At which strain along [11-20] under uniaxial stress does SnC (P6_3mc) have a mean nearest-neighbour distance of 2.1961 Å, within 0.0006 Å? This is determined with SevenNet-0 calculations in SevenNet. Permitted settings for the runs are -1.6, -0.8, 0, +0.8 and +1.6 %. Intermediate values are not available.

A first calculation at +0.8 % yields 2.2017 Å. The value is too high. Since stretching a crystal usually moves its atoms apart, the next run uses -0.8 %, which gives 2.1973 Å. The last two runs, joined by a straight line, meet the target at roughly -1.24 %. The next run is at -1.6 %: 2.1942 Å. Look at -1.6 % and -0.8 %. No other setting lies between them. The target of 2.1961 Å falls between their results. But both results miss the tolerance. So the search ends with -0.8 % as the closest, at 2.1973 Å. Drawing a straight line between the two results gives about -1.11 %.

All runs are collected in the following table in the order of execution.

| strain (%) | mean nearest-neighbour distance (Å) |
|---|---|
| 0.8 | 2.2017 |
| -0.8 | 2.1973 |
| -1.6 | 2.1942 |